# Locating a target value of Young's modulus among crystals that contain boron

This section describes a search among 12 crystals that contain boron for a Young's modulus of 394.1 GPa (tolerance 10.0 GPa). Candidates were calculated sequentially with PET-MAD-S 1.6 in UPET. Each candidate's volume per atom is already known from earlier calculations, and the values are tabulated as follows.

| candidate | structure | volume per atom (Å³) |
|---|---|---|
| HfTiB2 | Pmc2_1 | 11.80 |
| Al2BAsP2 | Imm2 | 18.19 |
| AlInB2P4 | Amm2 | 16.77 |
| ZnCuPd2Ir4B4 | P1 | 12.17 |
| Na2AlBC2 | P-6m2 | 12.35 |
| AlGaIn2B2As6 | Cm | 21.02 |
| B5PN4 | R3m | 6.85 |
| CdGeB4 | Pmmm | 10.85 |
| B2PN | P3m1 | 8.82 |
| LaWB4 | Cmmm | 11.42 |
| Al2GaBSb4 | P3m1 | 26.43 |
| BPO4 | I-4 | 10.57 |

Among crystals that contain boron, a larger volume per atom has in earlier results mostly gone with a lower Young's modulus. The selection of candidates was guided accordingly.

The first candidate is Al2BAsP2, for which the Young's modulus comes out at 150.5 GPa.

The value lies below the target. The next candidate, B2PN, has a smaller volume per atom of 8.82 Å³ and yields 392.5 GPa.

This crystal meets the requirement, and no further candidates were examined.